For Al3Ga3Au2Ir2 (Pm), the strain along [001] under uniaxial stress is to be found at which the density equals 10.81 g/cm³ within 0.01 g/cm³. To this end, a series of calculations is performed in UPET with PET-MAD-S 1.6. Runs were possible at -1.6, -0.8, 0, +0.8 and +1.6 % only, and the discussion below is confined to these settings.

The first calculation, at 0 %, gives 10.74 g/cm³. At −1.6 %, the calculation gives 10.81 g/cm³. This setting was selected because the preceding value was too low and because stretching a crystal usually lowers its density. As this value is within the tolerance of the target, the search is concluded, having required two runs in total.